Which of 16 crystals of space group P-42m has a Debye temperature of 468.5 K, within 10.0 K? We calculate the Debye temperature for one candidate at a time with PBE in VASP.

Known values of the mean nearest-neighbour distance from earlier calculations are given for all candidates in the table below.

```
candidate,mean nearest-neighbour distance (Å)
ScAlGa2N4,1.96
Li2HgI4,2.80
Mg2ZnCdSe4,2.55
Zn6BeCdS8,2.30
CaZn6CdS8,2.41
ScAlIn2N4,2.02
ScAl2InN4,1.98
Al4SbAsP2,2.46
AlGaIn2As4,2.54
Zn4TeSe2O,2.27
Si6GeSn,2.42
Al4SbAs2P,2.47
ZnCdHg2S4,2.46
Al4Sb2AsP,2.51
AlGaIn2N4,2.00
MgZn6CdS8,2.38
```

Among crystals of space group P-42m, a larger mean nearest-neighbour distance has mostly gone with a lower Debye temperature in earlier results. The search uses this to choose candidates. The first candidate is MgZn6CdS8. Its Debye temperature comes out as 326.1 K. The result falls short of the target. We pick a crystal with a smaller mean nearest-neighbour distance, AlGaIn2N4 at 2.00 Å, and obtain 497.4 K. A straight line through the last two results puts the target at a mean nearest-neighbour distance of about 2.06 Å. Of those left, ScAlIn2N4 comes nearest (2.02 Å), and it gives 459.1 K. With this result the target of 468.5 K is met, and the search among the crystals is complete.